This entry documents a search among 13 crystals that contain tellurium for a maximum zone-centre phonon frequency without LO shift of 313 cm⁻¹ (tolerance 8 cm⁻¹), evaluating candidates individually with LDA in SIESTA.

Each candidate's mean nearest-neighbour distance has already been calculated. The values are given in the table below.

```
candidate  structure  mean nearest-neighbour distance (Å)
MgMnTeSe        Pmm2                                 2.57
CuTeCN        P6_3mc                                 1.57
AlPbTe          R-3m                                 2.70
Sc2Te2Se        R-3m                                 2.79
WTe2        P6_3/mmc                                 2.72
GaTe        P6_3/mmc                                 2.54
Hg6TeS5         P31m                                 2.55
Mg5TeSe4       I-4m2                                 2.58
Al2GeTe4        R-3m                                 2.75
NbTe2       P6_3/mmc                                 2.78
ZnTe       rock salt                                 2.83
NiTe       NiAs type                                 2.60
CdPbTe2         P3m1                                 2.86
```

The search draws on a tendency seen in earlier results for crystals that contain tellurium, where those with a larger mean nearest-neighbour distance mostly have a lower maximum zone-centre phonon frequency without LO shift. Calculated first, MgMnTeSe has a maximum zone-centre phonon frequency without LO shift of 277 cm⁻¹. This result is too low. A crystal with a smaller mean nearest-neighbour distance is therefore next. This is Hg6TeS5, with a mean nearest-neighbour distance of 2.55 Å. It gives 309 cm⁻¹. As the result falls within the tolerance, this crystal is the one the search was for.